### Strain along [0001] under uniaxial stress as a means to set the mean nearest-neighbour distance of GaSb (wurtzite)

This section finds the strain along [0001] under uniaxial stress at which GaSb (wurtzite) has a mean nearest-neighbour distance of 2.6845 Å, within 0.0005 Å. The runs use PBE in VASP 6.6.1. Values can be obtained at -1.5, -1, -0.5 and 0 %, but not in between.

The first run, at -1.5 %, gives 2.6774 Å. So far the value is too low. It is known that stretching a crystal usually moves its atoms apart. The search therefore moves to -0.5 %, which gives 2.6866 Å. The results at -1.5 % and -0.5 % enclose the target. The next run is at -1 %, which lies between them. It gives 2.6846 Å. This lies close enough to the target of 2.6845 Å. The search stops after three runs. By interpolation between the runs, 2.6845 Å itself would lie at about -1.007 %.